# Screening zirconium vacancies by defect formation energy

I look among 9 zirconium vacancies for one with a defect formation energy of 16.178 eV within 0.500 eV, calculating each candidate in turn with PBE in Quantum ESPRESSO.

I list below the outward shift of the neighbours of each candidate, as known from earlier calculations.

| candidate | crystal structure | defect | mean outward shift of neighbours (Å) |
|---|---|---|---|
| ZrTi2N3 | P-3m1 | Zr vacancy, cell of 23 atoms | 0.0 |
| ZrTaC2 | P4/mmm | Zr vacancy, cell of 31 atoms | 0.0 |
| ZrTiO4 | I-4m2 | Zr vacancy, cell of 29 atoms | 0.2 |
| ZrO2 | I4_1/amd | Zr vacancy, cell of 29 atoms | 0.2 |
| ZrHfMo4 | F-43m | Zr vacancy, cell of 23 atoms | 0.0 |
| Zr2HfGeS8 | P-42m | Zr vacancy, cell of 23 atoms | 0.1 |
| Zr2HfSiO8 | Cmm2 | Zr vacancy (site 2 of 2), cell of 23 atoms | 0.1 |
| ZrTi2O | Cmmm | Zr vacancy (4-fold site), cell of 31 atoms | 0.1 |
| BaZrO3 | I4/mcm | Zr vacancy, cell of 29 atoms | 0.1 |

I chose candidates with this in mind: among zirconium vacancies, earlier results show that the defect formation energy is mostly higher where the outward shift of the neighbours is larger. I start with the Zr vacancy in ZrHfMo4, whose defect formation energy comes out at 5.433 eV. That is too low, so I take a crystal with a larger outward shift of the neighbours next: the Zr vacancy in ZrTiO4, with 0.2 Å. It gives 15.811 eV. This is the crystal I was looking for.